Finding a target band gap among crystals that contain indium

We search 8 crystals that contain indium for one whose band gap equals 0.417 eV within 0.100 eV. Each candidate in turn gets a calculation with HSE06 in VASP. The crystal structures come from an earlier relaxation with r2SCAN. For every candidate, we already know the mean atomic mass, listed here:

```
candidate	structure	mean atomic mass (u)
Y3Sc2InN6	P-3m1	46.29
In2SbN	P3m1	91.35
GaInSbP	Pmm2	84.32
GaInSbN	Pmm2	80.08
MgAlInO4	R3m	32.87
GaInSbAs	Pmm2	95.31
In2BiAs	I-42d	128.39
InGaZnO4	Imma	44.85
```

Earlier results for crystals that contain indium show that those with a higher mean atomic mass mostly have a smaller band gap, and this guides the choice of the next candidate.

Starting with GaInSbAs, we find a band gap of 0.169 eV. Since the value is too low, we choose In2SbN, with a lower mean atomic mass of 91.35 u. The calculation gives 0.000 eV. Against the rule of thumb, In2SbN takes us further from the target. The mean atomic mass does not decide the outcome alone. Since the value is too low, we choose GaInSbP, with a lower mean atomic mass of 84.32 u. The calculation gives 0.353 eV. With this result, the search has found the crystal it needs.